The biaxial strain in the (010) plane at which the band gap of CaSO4 (Cmcm) reaches 6.362 eV, within 0.020 eV, was determined by calculations with LDA in CP2K. Only -4.5, -3, -1.5 and 0 % are available as settings for these runs.

First, a run at 0 % was made, giving 6.049 eV. Since the first run already used an extreme setting and its value came out too low, the search could only continue in one direction. The next run was made at -1.5 %, which gave 6.175 eV. The direction was right but the step too short, so the search went on to -3 %, which gave 6.296 eV. A straight line through the last two runs reaches the target at about -3.8 %. The nearest available setting, -4.5 %, was run next and gave 6.413 eV. The search ended without a suitable setting. The results for -4.5 % and -3 %, which are neighbours among the available settings, enclose the target of 6.362 eV, yet both lie outside the tolerance. -4.5 % comes closest, at 6.413 eV, and linear interpolation between the two gives about -3.8 % for the target.